Matching a required formation energy within a set of crystals that contain strontium

The task was to find which of 13 crystals that contain strontium has a formation energy of -2.73 eV/atom, within 0.10 eV/atom. The formation energy was calculated for one candidate at a time with PBE in VASP 6.6.1. The volume per atom of each candidate was already known from earlier calculations and is listed below.

| candidate | volume per atom (Å³) |
|---|---|
| SrHg2Si2 (I4/mmm) | 23.5 |
| Sr3Ca (Cu3Au type) | 51.4 |
| Cs5Sr2As3 (I4/mmm) | 43.4 |
| BaSrTi2O6 (Cm) | 12.9 |
| SrPt2 (cubic Laves) | 20.4 |
| Sr2Co2Ge (Fdd2) | 22.0 |
| Sr2TiRuO6 (P4/mcc) | 12.3 |
| SrTiO3 (cubic perovskite) | 12.2 |
| Sr3Co2Au6Sn3 (C2/m) | 23.4 |
| CsSrNbWO6 (F-43m) | 13.6 |
| SrCr2Co6P5 (Pmmn) | 12.8 |
| SrZrAl4Pd4 (P4mm) | 18.8 |
| SrAu4TeC (R3m) | 21.9 |

The candidates were ordered using a trend found in earlier results for crystals that contain strontium: those with a larger volume per atom mostly had a higher formation energy. The initial candidate, Sr2Co2Ge, yielded a formation energy of -0.01 eV/atom. Too high. The next candidate, SrTiO3, had a smaller volume per atom (12.2 Å³) and gave -3.16 eV/atom. A linear estimate from the last two results placed the target near a volume per atom of 13.5 Å³. The closest remaining candidate, CsSrNbWO6 at 13.6 Å³, returned -2.37 eV/atom. To bring the value down, a smaller volume per atom was needed. Sr2TiRuO6, at 12.3 Å³, was calculated and returned -2.50 eV/atom. The search ended without a match. Based on the results so far and the rule that guided the search, the wanted crystal was expected to have a volume per atom between 12.2 Å³ and 12.3 Å³, but none of the untried candidates fell in that range. The closest result was that of Sr2TiRuO6, at -2.50 eV/atom.